## Finding the share of Ge replaced by Si that gives GeC (P-6m2) a chosen lattice parameter a

The share of Ge replaced by Si is adjusted until the lattice parameter a of GeC (P-6m2) lies within 0.007 Å of 3.066 Å. Each run uses PBEsol as implemented in Quantum ESPRESSO. Runs could be carried out at 0, 16.7, 50, 83.3 and 100 % and at no other setting.

A first calculation is made at 83.3 %. It yields 3.086 Å. The value exceeds the target. A second setting, 100 %, is tried to see how the result responds. It gives 3.065 Å. With this result, the target of 3.066 Å is met within the tolerance. The search is complete. The setting for exactly 3.066 Å, interpolated between the runs, is about 99.2 %.